Crystals that contain calcium: search for a set Young's modulus

The aim was to find which of 11 crystals that contain calcium had a Young's modulus of 20.03 GPa, within 5.00 GPa. The Young's modulus was calculated with MACE-MPA-0 in MACE, one candidate at a time.

Before the search, the formation energy of each candidate was known from earlier calculations. The values were these.

| candidate | formation energy (eV/atom) |
|---|---|
| CaNbO3 (cubic perovskite) | -2.80 |
| CaTaO3 (cubic perovskite) | -2.92 |
| CaSn3 (Cu3Au type) | -0.39 |
| Ca2MgSe3 (Cc) | -1.59 |
| CaZnCd2O4 (P3m1) | -1.67 |
| SrCaO2 (R-3m) | -2.95 |
| CaLa2SnO6 (P2_1/c) | -3.03 |
| CaLi6Cl8 (Fm-3m) | -2.01 |
| CaAg2O2 (C2/c) | -1.28 |
| Ca4ZrHf3S12 (Pm) | -1.75 |
| SrCaBr4 (R-3m) | -2.21 |

Earlier results for crystals that contain calcium had shown that those with a higher formation energy mostly had a lower Young's modulus. This guided the choice of candidates.

The search started with Ca4ZrHf3S12, for which the result was 68.04 GPa. This was too high, so a crystal with a higher formation energy came next: Ca2MgSe3, with -1.59 eV/atom. It gave 19.39 GPa. This was the crystal that had been looked for, and the search ended.